Searching films that contain palladium for a given maximum atomic spin moment

Question: which of 9 films that contain palladium has a maximum atomic spin moment of 3.3 μB, within 0.1 μB? The maximum atomic spin moment is calculated with LDA (VWN) in FLEUR, one candidate at a time. Before these calculations, the structures were relaxed with PBEsol.

Each candidate has a known density of states near the Fermi level from earlier work. The values are these:

| candidate | crystal structure | film | DOS within 0.2 eV of the Fermi level (states/eV per atom) |
|---|---|---|---|
| NiPd(100) | – | 13 Å, Pd at the surface | 1.7 |
| Co3CuPd(001) | – | 8 Å, Cu at the surface | 1.2 |
| Co3NiPd(001) | – | 8 Å, Ni at the surface | 1.4 |
| MnPd(110) | CsCl type | 8.7 Å | 0.6 |
| FePd3(111) | Cu3Au type | 6.6 Å | 1.0 |
| Ni3AuPd2(100) | – | 13 Å, Au at the surface | 1.5 |
| Co3AgPd(001) | – | 8 Å, Ag at the surface | 1.2 |
| Ti3Au4Pd2(001) | – | 13 Å, Pd at the surface | 1.0 |
| Co3Pd2(001) | – | 8 Å, Pd at the surface | 1.2 |

For films that contain palladium, a higher density of states near the Fermi level mostly goes with a smaller maximum atomic spin moment. We use this to pick the next candidate.

1. First candidate: Ni3AuPd2(100), giving 0.8 μB.
2. Too low. Next comes a crystal with a lower density of states near the Fermi level, FePd3(111) (1.0 states/eV per atom). Result: 3.3 μB.

The tolerance is met, so this is the crystal we wanted.